Pressure and the minimum direct gap of HfSiC2 (P6_3mc)

The runs below seek the pressure at which HfSiC2 (P6_3mc) has a minimum direct gap of 2.079 eV, within 0.008 eV. All of them were carried out with GLLB-SC in GPAW 26.7.0. The calculations start from crystal structures that had previously been relaxed with PBEsol. Calculations in this data set can be run only at 0, 2.5, 5, 7.5 and 10 GPa, and no intermediate settings are available.

Starting at 10 GPa, the value obtained is 1.999 eV. The search began at one end of the settings, where the result turned out too low. Only one direction was left open after that, and the following run, at 7.5 GPa, gave 2.039 eV. A straight line through the last two runs reaches the target at about 5.0 GPa. The nearest available setting is 5 GPa, and the run there gives 2.082 eV. With this the search was complete, since the result is within the tolerance.

The runs described above are summarised in the table that follows, listed in the order in which they were run.

```
pressure (GPa),minimum direct gap (eV)
10,1.999
7.5,2.039
5,2.082
```